The question is which of 15 crystals that contain yttrium has a density of 7.06 g/cm³, within 0.20 g/cm³. I calculated the density one candidate at a time with PET-OMat-S in UPET. The mean atomic mass is already known for every candidate, as listed below.

```
candidate   structure  mean atomic mass (u)
YSc4AlInN7       Imm2                  36.3
YScGaN3            Cm                  40.9
YNbPd            I4mm                  96.1
RbYAl8           C2/m                  39.0
Y2HgP2Br2         R3m                  85.7
YS2              C2/m                  51.0
Y2MgO4         I4/mmm                  38.0
GdYGe2           Amm2                  97.9
Y2AlGaP4           Cm                  49.8
NaYZr2O6         Amm2                  39.0
Ba2YInSe5      Cmc2_1                  97.0
YCo2Ge2        I4/mmm                  70.4
EuYAl6Ru4      P6/mmm                  67.3
LaYCo6Sn4      P6/mmm                  88.0
LaYGe4         P6/mmm                  86.4
```

Among crystals that contain yttrium, a higher mean atomic mass has mostly gone with a higher density in earlier results. I relied on that when picking candidates.

For Ba2YInSe5, my first candidate, the density is 5.18 g/cm³. That is too low. The next candidate has a higher mean atomic mass. It is GdYGe2, at 97.9 u, and it gives 6.92 g/cm³. That matches 7.06 g/cm³, so this is the crystal I was after, found in two runs.